# A crystal with a specified minimum direct gap from among crystals that contain arsenic

To find a crystal among 9 crystals that contain arsenic with a minimum direct gap of 4.9 eV (within 0.2 eV), candidates were calculated one after another at the r2SCAN level using the unnamed plane-wave code. Table entries below give the volume per atom of each candidate as known from earlier calculations.

```json
[
  {"candidate": "GaAs", "structure": "zinc blende", "volume per atom (Å³)": 22.7},
  {"candidate": "Rb3AsF6", "structure": "Fm-3m", "volume per atom (Å³)": 20.2},
  {"candidate": "AlAs", "structure": "zinc blende", "volume per atom (Å³)": 22.9},
  {"candidate": "Rb2KAsF6", "structure": "Fm-3m", "volume per atom (Å³)": 18.7},
  {"candidate": "GaAlAs2", "structure": "R3m", "volume per atom (Å³)": 22.8},
  {"candidate": "InAs", "structure": "zinc blende", "volume per atom (Å³)": 28.5},
  {"candidate": "Ba3As2", "structure": "P-3m1", "volume per atom (Å³)": 38.2},
  {"candidate": "LaAs", "structure": "rock salt", "volume per atom (Å³)": 29.8},
  {"candidate": "BAs", "structure": "zinc blende", "volume per atom (Å³)": 13.7}
]
```

For crystals that contain arsenic, earlier results indicate that the minimum direct gap is mostly smaller where the volume per atom is larger. We use this to guide the choice.

1. The search starts with AlAs, which yields a minimum direct gap of 2.6 eV.
2. As the result is too low, Rb2KAsF6 was taken next because of its smaller volume per atom, 18.7 Å³, and it gives 5.0 eV.

The search therefore ends with this crystal, which is the one that was sought.